Searching point defects in crystals that contain tin for a desired maximum gap near the Fermi level

Among 8 point defects in crystals that contain tin, we look for one with a maximum gap near the Fermi level of 1.47 eV, within 0.03 eV, calculating the maximum gap near the Fermi level with HSE06 in the unnamed code for one candidate at a time. Each candidate's distance to the site's neighbours is already available from earlier calculations, and we list these values here.

\begin{tabular}{lrrr}
\hline
candidate & crystal structure & defect & mean distance to neighbours (Å) \\
\hline
BaAu2SnS4 & C222\_1 & V-doped, cell of 32 atoms & 2.239 \\
ZnCuAgSnTe4 & I-4 & In-doped, cell of 32 atoms & 2.800 \\
CdSnP2 & I-42d & Ga-doped, cell of 40 atoms & 2.385 \\
SnS2 & Fd-3m & Re-doped, cell of 24 atoms & 2.426 \\
BeAg2SnSe4 & I-4 & Bi-doped, cell of 32 atoms & 2.508 \\
Zn2Sn2Sb3As & C2 & Si-doped, cell of 32 atoms & 2.568 \\
Ca3SnO & Pm-3m & Ge-doped, cell of 40 atoms & 3.374 \\
ZnAg2SnS4 & I-42m & Se-doped, cell of 32 atoms & 2.586 \\
\hline
\end{tabular}

Earlier results for point defects in crystals that contain tin show that those with a larger distance to the site's neighbours mostly have a smaller maximum gap near the Fermi level, and we use this to guide the choice among them.

For Bi-doped BeAg2SnSe4, the first candidate, we obtain 0.62 eV.

Being below the target, this calls for a candidate with a smaller distance to the site's neighbours. Ga-doped CdSnP2, at 2.385 Å, gives 1.20 eV.

A straight line through the last two results puts the target at a distance to the site's neighbours of about 2.328 Å. Of the candidates left, V-doped BaAu2SnS4 comes nearest, with 2.239 Å, and it gives 1.47 eV.

This meets the target of 1.47 eV within the tolerance, so the search ends with this crystal.